## Finding the share of As replaced by P that gives CaAgAs (P-62m) a chosen mean nearest-neighbour distance

Let us ask at what share of As replaced by P the mean nearest-neighbour distance of CaAgAs (P-62m) equals 2.796 Å, allowing a tolerance of 0.004 Å. The answer comes from calculations with PBEsol, made in VASP. Calculations are available only at the following settings: 0, 33.3, 66.7 and 100 %.

The first run, at 33.3 %, gives 2.774 Å.

The value is too low. Since one run alone does not show which way to go, we make a second at 0 %, which gives 2.797 Å.

This is close enough to the target, and no further run is needed.

Exactly 2.796 Å would lie, by interpolation between the runs, at about 1.4 %.